Among 15 crystals that contain calcium, a density of 1.8 g/cm³, within 0.2 g/cm³, is sought. Each candidate is calculated in turn with MACE-MPA-0 in MACE 0.3.16. The following table gives the known mean atomic mass of each candidate.

| candidate | mean atomic mass (u) |
|---|---|
| CsCaI2Cl (P4/mmm) | 92 |
| NaCa2Sb3O10 (P4/mmm) | 39 |
| CaNiAgP2 (I-4m2) | 54 |
| Ca2LaPC (P4mm) | 52 |
| Ca3CdC4O12 (P-1) | 24 |
| CaZr2PbO6 (Pmm2) | 53 |
| BaCaPb2O6 (P4/mmm) | 69 |
| Ba3CaAs2O (P4/mmm) | 88 |
| CaVO3 (Cmcm) | 28 |
| CaGeBN (P4/nmm) | 34 |
| CaMg2 (P6/mmm) | 30 |
| BaCaSO (Cmcm) | 56 |
| CaLi4N2 (I4_1/amd) | 14 |
| CaTaB4C4 (P4/m) | 31 |
| Ca2CdC3N6 (C2/m) | 26 |

The choice is guided by earlier results for crystals that contain calcium: a higher mean atomic mass usually comes with a higher density.

First candidate: CaVO3. Its density comes out as 2.6 g/cm³. Too high. Next is a crystal with a lower mean atomic mass: CaLi4N2, at 14 u. It gives 1.8 g/cm³. That is close enough to the target, and this crystal is the one looked for.